Target for this search: a maximum zone-centre phonon frequency without LO shift of 274 cm⁻¹, within 20 cm⁻¹, among 10 crystals of two elements. Candidates are calculated in turn with r2SCAN in VASP. From earlier calculations, mean nearest-neighbour distance is already known for each candidate:

\begin{tabular}{lr}
\hline
candidate & mean nearest-neighbour distance (Å) \\
\hline
Si7C (P-4m2) & 2.22 \\
AgRu (CsCl type) & 2.71 \\
CdS (P6\_3mc) & 2.55 \\
Si5Ge3 (Cmm2) & 2.38 \\
SrTl (CsCl type) & 3.53 \\
SrPd2 (cubic Laves) & 2.94 \\
ThBi (CsCl type) & 3.41 \\
CaY (CsCl type) & 3.61 \\
GdS (rock salt) & 2.79 \\
MoO2 (rutile) & 2.00 \\
\hline
\end{tabular}

For crystals of two elements, earlier results indicate that maximum zone-centre phonon frequency without LO shift mostly falls where mean nearest-neighbour distance is larger. The search uses this to pick candidates.

Starting with ThBi, the calculation gives 95 cm⁻¹.

The value lies below the target. A candidate with a smaller mean nearest-neighbour distance is needed. GdS, at 2.79 Å, gives 272 cm⁻¹.

The search is complete after two runs, since this crystal meets the target.